# Looking through crystals that contain zinc for a target volume per atom

You wanted to know which of the 11 crystals that contain zinc has a volume per atom of 31.3 Å³, within 0.6 Å³. Since the volume per atom has to be calculated for one candidate at a time, I ran them one after another with rev-vdW-DF2 in VASP 6.6.1. I started from the known mean atomic mass of each candidate, listed in the table below.

| candidate | structure | mean atomic mass (u) |
|---|---|---|
| ZnGe2SnO4 | I4mm | 49.2 |
| ZnCu2SnO5 | P3m1 | 43.5 |
| TiZnAs2S8 | C2 | 43.3 |
| ZnGeSe | P3m1 | 72.3 |
| ZnCdSe2 | P-3m1 | 83.9 |
| Zn3GeO4 | Cm | 41.6 |
| ZnPbO2 | R-3m | 76.1 |
| ZnPbSe2 | P-6m2 | 107.6 |
| ZnTe | zinc blende | 96.5 |
| Zn2TeS | P-4m2 | 72.6 |
| Mg2ZnSn3O6 | Pm | 47.2 |

In earlier results for crystals that contain zinc, the ones with a higher mean atomic mass mostly have a larger volume per atom too, so I picked candidates with that in mind.

1. To begin with I took TiZnAs2S8, which gave 22.3 Å³.
2. This was too low, which called for a higher mean atomic mass. I chose ZnPbO2 at 76.1 u, and the result was 16.1 Å³.
3. The result for ZnPbO2 moved away from the target, against the rule of thumb, so the mean atomic mass is clearly not all that counts. I carried on with the search from there. Being too low, the result pointed to a crystal with a higher mean atomic mass. That was ZnPbSe2, at 107.6 u, with a result of 31.1 Å³.

That makes this crystal the one being looked for, and the search stops here.